## Locating a specified maximum gap near the Fermi level among molybdenum-doped crystals

Which of 12 molybdenum-doped crystals has a maximum gap near the Fermi level of 0.978 eV within 0.090 eV? Candidates are calculated one at a time with r2SCAN in VASP 6.6.1.

Distance to the site's neighbours for each candidate, from earlier calculations:

| candidate | crystal structure | defect | mean distance to neighbours (Å) |
|---|---|---|---|
| ZnS | P6_3mc | Mo-doped, cell of 36 atoms | 2.3549 |
| LuScTa2O8 | P2 | Mo-doped, cell of 24 atoms | 1.9910 |
| Si | Cmcm | Mo-doped, cell of 36 atoms | 2.4500 |
| AgReO4 | I4_1/a | Mo-doped, cell of 24 atoms | 1.7887 |
| K2WO4 | C2/m | Mo-doped, cell of 28 atoms | 1.7744 |
| YNbO4 | P2/c | Mo-doped, cell of 24 atoms | 1.8927 |
| K2NbBiO6 | Fm-3m | Mo-doped, cell of 40 atoms | 1.9645 |
| SnO2 | P4_2/mnm | Mo-doped, cell of 24 atoms | 2.0374 |
| ZrO2 | P4_2/nmc | Mo-doped, cell of 24 atoms | 1.9814 |
| LaTaO4 | P2_1/c | Mo-doped, cell of 24 atoms | 1.9835 |
| Ba2ZnWO6 | Fm-3m | Mo-doped, cell of 40 atoms | 1.9288 |
| NbCu3Se4 | P-43m | Mo-doped, cell of 32 atoms | 2.4170 |

Guide for molybdenum-doped crystals: a larger distance to the site's neighbours mostly means a smaller maximum gap near the Fermi level, according to earlier results.

Mo-doped K2WO4 is calculated first. Its maximum gap near the Fermi level is 4.912 eV. To bring the value down, a crystal with a larger distance to the site's neighbours is taken: Mo-doped Si, at 2.4500 Å. Its result is 0.479 eV. Joining the last two results by a straight line gives a distance to the site's neighbours of roughly 2.3740 Å for the target. The closest candidate left is Mo-doped ZnS, with 2.3549 Å. It gives 1.711 eV. A straight line through the last two results places the target at a distance to the site's neighbours of about 2.4115 Å. Of the remaining candidates, Mo-doped NbCu3Se4 is nearest, at 2.4170 Å, and gives 0.966 eV. This crystal satisfies the requirement, so no further candidates are checked. Total: four runs.